This search looked for the pressure at which Ru2W3Mo (Amm2) had a lattice parameter a of 3.8356 Å, within 0.0030 Å. All runs used PBEsol in VASP. The available settings were 0, 4, 8 and 16 GPa, and no runs were made at other values.

Starting at 4 GPa, the calculation returned 3.8504 Å. So far the value had been too high. It is established that pressure usually shortens the lattice parameters, so 16 GPa was chosen for the next run, and it gave 3.8056 Å.

Drawing a straight line through the last two results gave about 8.0 GPa for the target. The run at 8 GPa, the nearest possible setting, gave 3.8348 Å. The value fell within the tolerance around the target of 3.8356 Å, which ended the search.